We search 13 crystals that contain tellurium for a minimum direct gap of 1.53 eV, within 0.10 eV, running r2SCAN+D3(BJ) in GPAW for one candidate at a time. All structures used here come from a prior relaxation with PBEsol. Below, each candidate appears with its mean atomic mass, which is already known.

```
candidate         mean atomic mass (u)
HgZnTe2 (P-4m2)                 130.29
HgCdTe2 (P3m1)                  142.05
ZnCdTeSe (P3m1)                  96.09
AlInCu2Te4 (I-4)                 97.41
NaInTe2 (R-3m)                   98.25
ZnCdTe2 (P-4m2)                 108.25
Zn2TeSe (P-4m2)                  84.33
Li4TeO5 (P-1)                    23.54
MgTe (P6_3mc)                    75.95
CuBiTe2 (Pnma)                  131.93
Ga2Te5 (I4/m)                   111.06
Cd2TeSe (P-4m2)                 107.85
CdTe (wurtzite)                 120.00
```

The choice is guided by earlier results for crystals that contain tellurium, where a higher mean atomic mass mostly went along with a smaller minimum direct gap.

First up is Ga2Te5, which gives 1.03 eV. Because the result is too low, ZnCdTeSe is calculated next. Its mean atomic mass of 96.09 u is lower, and it yields 1.26 eV. The linear estimate from the last two results points to a mean atomic mass near 78.52 u. The nearest remaining crystal is MgTe (75.95 u), which gives 3.20 eV. The last value is too high. A higher mean atomic mass points to Zn2TeSe, at 84.33 u, which gives 1.53 eV. This is the crystal we were looking for, so the search ends here.